The question is: what biaxial strain in the (001) plane brings the mean nearest-neighbour distance of ZrN (rock salt) to 2.209 Å, to within 0.003 Å? The calculations use PBEsol in the unnamed code. The available settings are -3, -2, -1 and 0 %. Values between them cannot be run.

At 0 %, the first run gives 2.276 Å. At this point the result is too high. It is known that stretching a crystal usually moves its atoms apart. Applying this, the next setting is -2 %, and the run gives 2.231 Å. The linear estimate from the last two runs is about -3.0 %. At -3 %, the nearest available setting, the result is 2.208 Å. The result meets the target of 2.209 Å within the tolerance. The search stops here.